Here we look for a crystal among 11 crystals of three elements with a mean nearest-neighbour distance of 1.9760 Å, within 0.0300 Å, calculating the mean nearest-neighbour distance with LDA in CP2K 2026.2 candidate by candidate. For every candidate, the mean atomic mass is known in advance. Here it is:

```
candidate         mean atomic mass (u)
B3Sb2As (Imm2)                   58.48
Hg6SeS5 (P3m1)                  120.23
Zr2SiPb (Pmn2_1)                104.43
Si3GeC6 (R3m)                    22.90
Pb2SeS (R3m)                    131.36
Cr3TlB4 (Pmmm)                   50.45
Zn2SnO4 (Imma)                   44.78
CuSnS2 (P4mm)                    61.59
Ti3NiSi4 (Pm)                    39.33
Rb2SnCl6 (Fm-3m)                 55.82
Cd4HgS5 (Imm2)                   81.05
```

Among crystals of three elements, a higher mean atomic mass has mostly gone with a larger mean nearest-neighbour distance in earlier results. That is a useful guide for picking the next candidate.

1. First up is B3Sb2As, with a result of 2.1192 Å.
2. That is too high, so the next candidate has a lower mean atomic mass: Zn2SnO4, with 44.78 u. It gives 1.9980 Å.

This crystal is within the tolerance, and the search is complete.